Setting the volume per atom of ZrInC2 (P2/m): a search over share of Zr replaced by Hf

The question is which share of Zr replaced by Hf brings the volume per atom of ZrInC2 (P2/m) to 13.01 Å³, within 0.01 Å³. Calculations with PET-OMAD-S in UPET 0.3.1 answer it. Runs are available only at 0, 33.3, 66.7 and 100 %.

The first run, at 100 %, gives 12.93 Å³. The first run used the setting at one end of the range, and its value came out too low. That leaves only the settings on one side, so 66.7 % is tried next. It gives 13.01 Å³. The target was 13.01 Å³. This result is within tolerance, and the search stops here.